For a set of 13 films with (100) faces that contain molybdenum, a candidate with a density of states near the Fermi level of 0.76 states/eV per atom, within 0.03 states/eV per atom, was sought. The calculations were performed with VASP 6.6.1 and PBEsol, one candidate at a time. For each candidate, the mean nearest-neighbour distance obtained in earlier calculations is summarized in the table below.

```
candidate       crystal structure                    film  mean nearest-neighbour distance (Å)
WMoSi2As2(100)                  –  8 Å, As at the surface                                 2.61
TaMoC2(100)                  Imm2                   4.4 Å                                 2.07
In2WMoAs2(100)               C2/m                   4.7 Å                                 2.73
MoAs2(100)                 I4/mmm                   6.7 Å                                 2.57
Nb2WMo2(100)                 C2/m                   6.5 Å                                 2.63
WMoN2(100)                   Imm2                   8.5 Å                                 2.11
MoSiO4(100)                  Cmmm                  12.7 Å                                 1.82
TaMoN(100)                 P4/nmm                   7.7 Å                                 2.10
NbWMo(100)                   Fmm2                   7.9 Å                                 2.58
WMo(100)                     Cmmm                   7.9 Å                                 2.64
MoO2(100)                  rutile                   4.6 Å                                 1.89
Pd8Mo(100)                 I4/mmm                   8.2 Å                                 2.66
Al4RuMo(100)                 Cmmm                   6.8 Å                                 2.60
```

The choice of the next candidate was based on earlier results for films with (100) faces that contain molybdenum, according to which a larger mean nearest-neighbour distance is mostly accompanied by a higher density of states near the Fermi level.

The calculation for MoAs2(100), chosen as the first candidate, yielded 0.58 states/eV per atom.

As the value was too low, Pd8Mo(100) was taken next because of its larger mean nearest-neighbour distance of 2.66 Å. A value of 1.21 states/eV per atom was obtained.

According to a linear estimate, the target corresponded to a mean nearest-neighbour distance of about 2.60 Å. The next candidate was Al4RuMo(100) (2.60 Å), which gave 0.77 states/eV per atom.

This crystal matches the target of 0.76 states/eV per atom within the tolerance and was accordingly taken as the result of the search.